## Shear modulus among crystals that contain selenium

Which of 10 crystals that contain selenium has a shear modulus of 14.3 GPa, within a tolerance of 0.4 GPa? To answer this, the shear modulus is computed for each candidate in turn with MACE-MPA-0+D3(BJ) in MACE 0.3.16.

Previous calculations have established the volume per atom of each candidate, and these values are summarized in the table.

```
candidate,structure,volume per atom (Å³)
SbAsTeSe2,R3m,25.79
Bi4Te3Se3,Pm,30.64
SnSe2,CdI2 type,25.77
Ga8Te2Se3S3,P3m1,24.95
Bi2Sb6Te6Se5S,Pm,29.24
Bi4Sb2Se3,P-3m1,29.68
MgAl2Se2S2,R-3m,22.18
Al4In4Te2Se3S3,P3m1,27.58
Zn5CdTeSeS4,Cm,22.13
Sb4Te3Se3,P-1,29.31
```

Among crystals that contain selenium, previous calculations indicate that a larger volume per atom generally accompanies a lower shear modulus. The search is directed accordingly. The search begins with SbAsTeSe2, for which the calculation gives 17.4 GPa. Since the value exceeds the target, the search turns to a crystal with a larger volume per atom, namely Al4In4Te2Se3S3 (27.58 Å³). The result is 16.2 GPa. A linear estimate based on the last two calculations gives a volume per atom of approximately 30.41 Å³. The search continues with Bi4Te3Se3, whose volume per atom of 30.64 Å³ is the nearest available, and obtains 12.9 GPa. According to a straight line through the two most recent results, the target corresponds to a volume per atom of about 29.34 Å³. The candidate closest to this value is Sb4Te3Se3, with 29.31 Å³, and it produces 14.2 GPa. The result matches the target of 14.3 GPa, so this crystal is the one sought, found after four runs.